We seek the pressure at which CrPtTe4 (P2/m) has a maximum atomic spin moment of 2.695 μB, to within 0.006 μB. The answer comes from rev-vdW-DF2 calculations run in VASP 6.6.1. The accessible settings are limited to 0, 2, 4 and 8 GPa.

The initial run is made at 0 GPa and gives 2.818 μB. The opening run, at an outermost setting, returned a value above the target. All remaining candidates lie on one side of it. The search continues with 2 GPa, which gives 2.783 μB.

Fitting a straight line through the last two runs suggests about 7.0 GPa. At 8 GPa, the nearest available setting, the value is 2.692 μB. This lies within the tolerance of the target, and the search ends.